We search 10 crystals of the Cu3Au type for one with a shear modulus of 18.2 GPa within 3.0 GPa, calculating shear modulus with PBEsol in VASP 6.6.1 for one candidate at a time. From earlier calculations, the candidates have the following volumes per atom:

| candidate | volume per atom (Å³) |
|---|---|
| YGa3 | 18.64 |
| SnPb3 | 29.19 |
| YAl3 | 18.79 |
| LuAl3 | 18.05 |
| Sc3In | 22.21 |
| YIn3 | 23.82 |
| InPd3 | 15.65 |
| Co3Ir | 11.17 |
| NbPt3 | 15.40 |
| YNi3 | 13.65 |

Candidates are ordered using a trend found earlier for crystals of the Cu3Au type, in which a larger volume per atom mostly goes with a lower shear modulus.

For YGa3, the first candidate, the calculated shear modulus is 43.9 GPa. This is above the target, so the next candidate has a larger volume per atom: Sc3In, with a volume per atom of 22.21 Å³. It gives 35.9 GPa. Since the result is too high, the next candidate has a larger volume per atom. YIn3, with 23.82 Å³, gives 30.4 GPa. Assuming a straight line through the last two results, the target lies at a volume per atom of about 27.39 Å³. SnPb3 (29.19 Å³) is closest and yields 12.7 GPa. We find no crystal that meets the criterion. The expected volume per atom lies between 23.82 Å³ and 29.19 Å³, as inferred from the computed values and the rule used to select candidates. None of the candidates not yet computed has a volume per atom in that range. The closest computed value, 12.7 GPa, belongs to SnPb3.